The search covers 11 crystals that contain silicon and looks for a band gap of 3.18 eV ± 0.10 eV. Each candidate gets its own PBE calculation in GPAW. These calculations use structures relaxed earlier with PBEsol.

For every candidate, the mean atomic mass is known in advance:

\begin{tabular}{lrr}
\hline
candidate & structure & mean atomic mass (u) \\
\hline
Hf2TiSi3O12 & P2 & 38 \\
Zn4Si2GeSnN8 & P1 & 39 \\
FeSi2 & P4/mmm & 37 \\
Si3GeSnC3 & P3m1 & 39 \\
Si10Ge5Pb & P1 & 53 \\
Si3Ge2PbC2 & Cm & 58 \\
SiGeAs2O & P2\_1 & 53 \\
HfSi2SnO8 & Pmmm & 40 \\
SrSi6N8 & Imm2 & 25 \\
VCo8Si2Ge & Pm & 54 \\
LaIr3SiGe & P6/mmm & 136 \\
\hline
\end{tabular}

Among crystals that contain silicon, earlier results show that a higher mean atomic mass mostly goes with a smaller band gap. This guides the choice.

For LaIr3SiGe, the first candidate, the calculation gives 0.00 eV. The value is too low. Next comes Si3Ge2PbC2, with a lower mean atomic mass of 58 u, and it gives 0.00 eV. Since the value is too low, we choose SrSi6N8, whose mean atomic mass is lower at 25 u. Its result is 3.22 eV. With 3.22 eV, SrSi6N8 lies close enough to 3.18 eV. The search ends after three runs.